Calculations with rev-vdW-DF2 in VASP are used to determine the biaxial strain in the (0001) plane at which MoTeSe (P-3m1) has a volume per atom of 23.370 Å³, to within 0.030 Å³. It should be kept in mind that the calculations were restricted to 0, +0.5, +1 and +1.5 %.

We begin at 0 %, where the calculation yields 22.867 Å³. The current value is too low, and the physics offers a clear guide here: stretching a crystal usually gives it more volume. Following this, the search turns to +0.5 %, where the value is 23.040 Å³. A linear estimate from the last two results places the target near +1.45 %. We therefore run at +1.5 %, the closest available setting, and obtain 23.386 Å³. The value falls within the tolerance, and the search stops here, having used three runs.

All runs mentioned in this section appear in the table below, listed chronologically.

```
strain (%)  volume per atom (Å³)
0                         22.867
0.5                       23.040
1.5                       23.386
```